Using PBE in VASP, I search for the pressure at which the mean nearest-neighbour distance of MgZnSe2 (R-3m) equals 2.7006 Å, within 0.0010 Å. The settings at which I am able to carry out runs are 0, 0.5, 1 and 1.5 GPa.

My first run is at 0 GPa. The result is 2.7072 Å.

My result is too high at this point. Since pressure usually brings the atoms closer together, the next setting should be 0.5 GPa. It gives 2.7005 Å. That is close enough to the target of 2.7006 Å, and I stop after two runs.